## Density search among crystals of two elements

Candidates: 8 crystals of two elements. Target density 5.771 g/cm³ ± 0.300 g/cm³. One calculation per candidate, PET-OMat-S, UPET. Candidates with their known mean atomic mass:

| candidate | mean atomic mass (u) |
|---|---|
| Y3Au4 (R-3) | 150.66 |
| Si3Bi (Im-3m) | 73.31 |
| CaGa2 (Imma) | 59.84 |
| GaSb (R-3m) | 95.74 |
| PdPt3 (Cu3Au type) | 172.91 |
| BeS (wurtzite) | 20.54 |
| HgTe (P3_221) | 164.09 |
| ZrCd (P4/nmm) | 101.82 |

For crystals of two elements, earlier results give a trend: where the mean atomic mass is higher, the density is mostly higher. The choice of candidates follows this.

Began with CaGa2, which gives 4.599 g/cm³.

This is too low, so the next candidate has a higher mean atomic mass: Si3Bi, with 73.31 u. It gives 5.735 g/cm³.

Accepted as the crystal looked for. Total: two runs.